# Finding a target effective hole mass among crystals of three elements

Among 13 crystals of three elements, which one has an effective hole mass of 0.680 mₑ (within 0.020 mₑ)? We compute candidates singly with r2SCAN+D4 in VASP. We start from the band gap of the candidates, which earlier calculations provide and the following table shows.

| candidate | structure | band gap (eV) |
|---|---|---|
| GaBN2 | P-4m2 | 3.605 |
| InBiS3 | R3m | 1.513 |
| SiTeS | Ima2 | 1.344 |
| Si4Se7S | P3m1 | 0.757 |
| Ag2ICl | P4mm | 1.812 |
| BiSbSe3 | R3m | 0.425 |
| BiSbTe3 | P2/m | 0.510 |
| B2SbP | R3m | 0.501 |
| MgZn3Se4 | P3m1 | 2.096 |
| ZnSiN2 | R3m | 1.185 |
| MgZn3Te4 | P3m1 | 1.897 |
| Al2SbP | P3m1 | 0.730 |
| Zn2IN | P3m1 | 0.573 |

Among crystals of three elements, a larger band gap mostly goes with a larger effective hole mass, according to earlier results. This guides our choice of candidates. We start with SiTeS, which gives 1.001 mₑ. Since the value is too high, we choose BiSbSe3, with a smaller band gap of 0.425 eV, and obtain 0.288 mₑ. A linear estimate from the last two results suggests a band gap of roughly 0.930 eV. The closest remaining candidate is Si4Se7S (0.757 eV), which yields 0.401 mₑ. The result falls short of the target. Next comes ZnSiN2, whose band gap is larger at 1.185 eV, and it yields 0.690 mₑ. This meets the target 0.680 mₑ, so this crystal is the one we look for. The search ends after four runs.